For HfSi7C8 (Pm), the task is to find the share of C replaced by N at which the lattice parameter a comes to 5.4447 Å, give or take 0.0005 Å. The runs were done with PBEsol in the unnamed plane-wave code. Keep in mind that we can only run the calculations at 0, 3.12, 6.25 and 12.5 %, so the answer has to be one of those settings.

At 12.5 %, the starting point, the result is 5.4346 Å. Starting at an extreme setting has a useful consequence here: the value was too low, so every remaining candidate lies on the same side. The next run used 3.12 % and returned 5.4419 Å. Still not there, although the change went the right way. The next setting is 0 %, further on, and it gives 5.4444 Å. This result is within the tolerance, which ends the search.

Below are all the runs described above, listed in the order I made them.

```
share replaced (%)   a (Å)
12.5                5.4346
3.12                5.4419
0                   5.4444
```